**Search over strain along [1-100] under uniaxial stress for a wanted mean nearest-neighbour distance of Al2Ga2InN5 (R3m)**

Sought: the strain along [1-100] under uniaxial stress at which Al2Ga2InN5 (R3m) has a mean nearest-neighbour distance of 1.9317 Å, within 0.0004 Å. Calculations with PBEsol in VASP 6.6.1. Runs are possible only at -1.5, 0, +1.5 and +3 %.

Run 1 at −1.5 %: 1.9266 Å. As stretching a crystal usually moves its atoms apart, a value that is too low points to +1.5 %. That run gives 1.9334 Å.

The runs at −1.5 % and +1.5 % bracket the target. Next, 0 % between them, giving 1.9316 Å. The search is complete after three runs, as this result lies within tolerance.